## Dependence of the minimum direct gap of Si5Ge (P3m1) on biaxial strain in the (0001) plane

This section determines the biaxial strain in the (0001) plane at which the minimum direct gap of Si5Ge (P3m1) reaches 0.84 eV, within 0.03 eV. The question is answered by calculations with WC in SIESTA 5.4.2. The calculations rest on crystal structures obtained beforehand by relaxation with PBE. Calculations can be performed only at the following settings: -2, -1, 0, +1 and +2 %.

The search begins at −2 %, where the result is 1.00 eV. A result above the target at the outermost setting leaves only one direction open for the search. The calculation proceeds to −1 %, which gives 0.83 eV. The run at −1 %, giving 0.83 eV, satisfies the target of 0.84 eV after two runs.